Calculations at the PBEsol level with the unnamed code were used to find the strain along [010] under uniaxial stress for which the volume per atom of WMo (Pmm2) equals 15.666 Å³ to within 0.010 Å³. The search is limited to the values -2.4, -1.2, 0, +1.2 and +2.4 %, at which calculations can be performed.

A first run at 0 % gave 15.511 Å³.

The value obtained so far was too low. Since stretching a crystal usually gives it more volume, the search moved to +2.4 %, which gave 15.665 Å³.

Agreement within the tolerance was thereby reached after two runs, and the search was ended.